Matching a wanted minimum direct gap among films with (10-10) faces

We look for a crystal among 9 films with (10-10) faces with a minimum direct gap of 1.997 eV, to within 0.060 eV. Each run covers one candidate, with r2SCAN+rVV10 in the unnamed code. The table lists the mean nearest-neighbour distance of each candidate as obtained in earlier calculations.

| candidate | crystal structure | film | mean nearest-neighbour distance (Å) |
|---|---|---|---|
| AlInCu2O4(10-10) | P-3m1 | 5.4 Å | 1.8652 |
| Al4As3P(10-10) | – | 14 Å, P at the surface | 2.3906 |
| CdS(10-10) | wurtzite | 10.7 Å | 2.4786 |
| SnPb2Te2Se(10-10) | P-3m1 | 11.8 Å | 2.9856 |
| Al4SbAs3(10-10) | – | 14 Å, Sb at the surface | 2.4643 |
| Al4As3N(10-10) | – | 14 Å, N at the surface | 2.2491 |
| Ba4CdHgSn2(10-10) | R-3m | 3.5 Å | 3.3579 |
| AlAs(10-10) | – | 14 Å, As at the surface | 2.4237 |
| AlP(10-10) | wurtzite | 16.7 Å | 2.3362 |

Earlier results for films with (10-10) faces show that those with a larger mean nearest-neighbour distance mostly have a smaller minimum direct gap. This guides the choice.

1. The first candidate is AlP(10-10), with a minimum direct gap of 2.270 eV.
2. Above target. The next candidate, CdS(10-10), has a larger mean nearest-neighbour distance of 2.4786 Å and gives 1.843 eV.
3. A straight line through the last two results puts the target at a mean nearest-neighbour distance of about 2.4272 Å. Of the remaining candidates, AlAs(10-10) comes nearest (2.4237 Å) and gives 2.035 eV.

That matches the target of 1.997 eV, so this crystal is the one sought. The search ends after three runs.